### Finding a crystal with a set ionisation energy among films that contain nitrogen

Which of 11 films that contain nitrogen reaches an ionisation energy of 6.157 eV? A deviation of up to 0.100 eV is accepted. The candidates are calculated one after the other, using HSE06 in VASP 6.6.1. Before these calculations, all structures were relaxed with r2SCAN.

The band gap of each candidate is known from earlier calculations. The values are listed below.

```
candidate         crystal structure    film  band gap (eV)
Mg2TaN3(010)                   C2/m  13.9 Å           1.17
Al2PN(11-20)                   P3m1   7.0 Å           2.41
YSc4N5(100)                    I4/m   7.2 Å           1.70
ScAlN2(11-20)                   R3m   6.6 Å           2.96
Al2In2P3N(11-20)               P3m1   3.8 Å           3.01
NbN(110)                     I4_1md   6.1 Å           0.69
ZnGeN2(11-20)                   R3m   8.0 Å           1.42
Sc5InN6(100)                   C2/m   6.8 Å           1.93
YCN(010)                       C2/m   5.6 Å           0.96
Sc3InN4(100)                 I4/mmm   4.5 Å           2.27
In3P2N(11-20)                  P3m1   7.9 Å           1.46
```

Earlier results cover films that contain nitrogen. Within this group, the ionisation energy is mostly higher when the band gap is larger. This trend guides the next choice.

1. YCN(010) is calculated first. It gives 2.906 eV.
2. The result falls short. The search moves to a larger band gap. The candidate is Al2In2P3N(11-20), at 3.01 eV. The result is 6.192 eV.

This crystal is the one sought. The search ends after two runs.